Which of 15 crystals of space group Cmm2 has a formation energy of -2.267 eV/atom, to within 0.100 eV/atom? To answer this, the formation energy is calculated with PBEsol in VASP for one candidate at a time.

Each candidate is listed below with its mean atomic mass, which does not need to be calculated.

| candidate | mean atomic mass (u) |
|---|---|
| Sc5Al3N8 | 26.11 |
| Ti2SnPb3O9 | 65.34 |
| SiSnPb2O8 | 57.43 |
| HfTiNb2O8 | 45.01 |
| NaYAu5Ir5 | 171.49 |
| Al5Cu4Rh3 | 58.15 |
| Zr2Ta5NbSi4 | 107.70 |
| Nb2VMoO8 | 38.39 |
| TaNbW2Si8 | 72.18 |
| Ni5Ir3 | 108.77 |
| TaNbMo2 | 116.44 |
| MnFe2PtB2 | 63.89 |
| V2MoO8 | 29.62 |
| W2S3O3 | 63.98 |
| ZrSn2PbO8 | 55.32 |

Among crystals of space group Cmm2, a higher mean atomic mass has in earlier results mostly gone together with a higher formation energy. The search draws on this tendency.

The first candidate is SiSnPb2O8, for which the formation energy comes out as -1.517 eV/atom.

This result is too high, so a crystal with a lower mean atomic mass is taken next: V2MoO8, with a mean atomic mass of 29.62 u. It gives -2.200 eV/atom.

This identifies the crystal sought, and the search concludes after two runs.